The strain along [1-100] under uniaxial stress at which Si6SnC7 (R3m) attains a volume per atom of 11.03 Å³, within 0.02 Å³, is sought through calculations with PET-OMat-S in UPET. Values exist only at -3, -1.5, 0, +1.5 and +3 %, with no intermediate settings.

Initially, at 0 %, the value is 11.27 Å³. It is known that stretching a crystal usually gives it more volume. As the value obtained so far is too high, −3 % is chosen next and yields 11.04 Å³. As this lies within the tolerance, no further runs are needed. The search took two runs.